### Searching among crystals of three elements for a given band gap

The question is which of 13 crystals of three elements has a band gap of 1.024 eV to within 0.200 eV. The band gap is obtained candidate by candidate from SCAN calculations in GPAW 26.7.0. The geometries were taken from an earlier relaxation with PBE, a method different from the one used here. For each candidate, the mean atomic mass is known in advance, as the following table shows.

| candidate | mean atomic mass (u) |
|---|---|
| GaInAs2 (Cm) | 83.60 |
| AlInO3 (R32) | 37.96 |
| CsMn2P2 (I4/mmm) | 60.95 |
| Fe4BiP (P4mm) | 77.22 |
| Al5GaN6 (P31m) | 24.06 |
| LiPSe2 (Cc) | 48.96 |
| Mg2SeS (P-4m2) | 39.91 |
| LiBC5 (Amm2) | 11.11 |
| SrTiO3 (P4mm) | 36.70 |
| CoAuGe2 (Pmn2_1) | 100.29 |
| Hg2TeSe (P3m1) | 151.94 |
| In3Cu5O4 (Pm) | 60.52 |
| Mg3ZnO4 (Cmmm) | 25.29 |

Since earlier results for crystals of three elements show that a higher mean atomic mass mostly comes with a smaller band gap, we choose the next candidate with this in mind.

1. We start with CsMn2P2 and obtain a band gap of 0.000 eV.
2. That is too low, so the next candidate should have a lower mean atomic mass: SrTiO3, with 36.70 u, which gives 2.301 eV.
3. On a straight line through the last two points, the target corresponds to a mean atomic mass of about 50.16 u. We therefore take LiPSe2, whose mean atomic mass of 48.96 u is the closest left, and obtain 1.064 eV.

The search is thus finished after three runs, since this crystal is the one we set out to find.